# A crystal with a chosen mean nearest-neighbour distance from among crystals of space group P-3m1 that contain tellurium

The task is to find one of 12 crystals of space group P-3m1 that contain tellurium whose mean nearest-neighbour distance is 2.62 Å, within 0.02 Å. The mean nearest-neighbour distance is obtained from calculations with SevenNet-0 in SevenNet, made for a single candidate at a time.

What is known in advance is the mean atomic mass of each candidate, set out below.

| candidate | mean atomic mass (u) |
|---|---|
| Ba2TiNbTe6 | 118.1 |
| Ce2TeS2 | 94.4 |
| FeNiTe2 | 92.4 |
| ZnPb2Te3 | 143.8 |
| CaCu2Te2 | 84.5 |
| Nd2TeS2 | 96.0 |
| CoNiTe2 | 93.2 |
| ZnCd2Te3 | 112.2 |
| Hf2TeN2 | 102.5 |
| Sn3Te2Se | 115.1 |
| Sn3Te2S | 107.2 |
| Sn3TeSe2 | 106.9 |

The candidates are chosen with a rule drawn from earlier results for crystals of space group P-3m1 that contain tellurium, in which those with a higher mean atomic mass have mostly shown a larger mean nearest-neighbour distance.

For the first candidate, Nd2TeS2, the mean nearest-neighbour distance is found to be 2.91 Å. As the last result is too high, we move to FeNiTe2, whose mean atomic mass is lower at 92.4 u, and obtain 2.62 Å. This is the crystal that was sought, and the search ends here.